At what biaxial strain in the (110) plane does ZrSiO4 (F-43m) reach a maximum zone-centre phonon frequency without LO shift of 1077.8 cm⁻¹, within 0.8 cm⁻¹? To find out, I run calculations with r2SCAN in the unnamed code. The calculations can be set up at -1.5, -1, -0.5 and 0 %, and at no other settings.

The run at 0 % comes out at 1067.2 cm⁻¹. The starting point was the extreme setting, and the value it produced was too low. Because no setting lies further out, the remaining candidates are all on one side. Running -0.5 % gives 1072.5 cm⁻¹.

A linear estimate from the last two points puts the target near -1.00 %. I run at -1 %, the closest setting, and get 1077.6 cm⁻¹. The target of 1077.8 cm⁻¹ is now met within the tolerance, so the search ends after three runs.